### Finding among crystals of space group P4/mmm a crystal with a target Debye temperature

The exercise asked which of 10 crystals of space group P4/mmm had a Debye temperature of 469.5 K, within 10.0 K. The Debye temperature was calculated with SevenNet-l3i5 in SevenNet 0.13.0, one candidate at a time.

The known mean atomic mass of each candidate is given below.

| candidate | mean atomic mass (u) |
|---|---|
| SrHf2SnO6 | 65.9 |
| Al2CoRu | 53.5 |
| Ce3ZrO8 | 53.3 |
| YCd4SbO4 | 72.4 |
| Ni5GeAs | 63.0 |
| BaHf2SnO6 | 70.9 |
| TiNbRu2 | 85.7 |
| CsPbBrCl2 | 98.2 |
| ScAlN2 | 25.0 |
| CaHf2SnO6 | 61.2 |

Earlier data on crystals of space group P4/mmm showed a higher mean atomic mass mostly paired with a lower Debye temperature. The next candidate was chosen with this in mind. The first candidate was CsPbBrCl2, whose Debye temperature came out as 138.3 K. The last value fell short of the target, so SrHf2SnO6, with its lower mean atomic mass of 65.9 u, was calculated next, giving 441.6 K. A straight line through the last two results put the target at a mean atomic mass of about 62.9 u. Of the remaining candidates, Ni5GeAs came nearest, at 63.0 u, and gave 359.5 K. For Ni5GeAs, the result went the wrong way despite the rule of thumb. Clearly mean atomic mass was not all that mattered, and the search continued. Since the value was below the target, the search moved to a lower mean atomic mass with Al2CoRu, at 53.5 u, which gave 489.7 K. Since the last result was too high, a candidate with a higher mean atomic mass was taken. For CaHf2SnO6 (61.2 u), 460.1 K was obtained. With the value inside the tolerance around the target of 469.5 K, this crystal was the answer, found after five runs.